Problem: determine the biaxial strain in the (0001) plane that gives ZrN (NiAs type) a density of 7.621 g/cm³ ± 0.030 g/cm³. Method: PET-OMAD-S, as run in UPET. Calculations are available only at the following settings: -3, -1.5, 0, +1.5 and +3 %.

The search starts at 0 %. The result there is 7.447 g/cm³.

The current value is too low, and stretching a crystal usually lowers its density. Accordingly, -1.5 % is chosen next. It gives 7.612 g/cm³.

The target is reached within the tolerance after two runs, and the search ends here.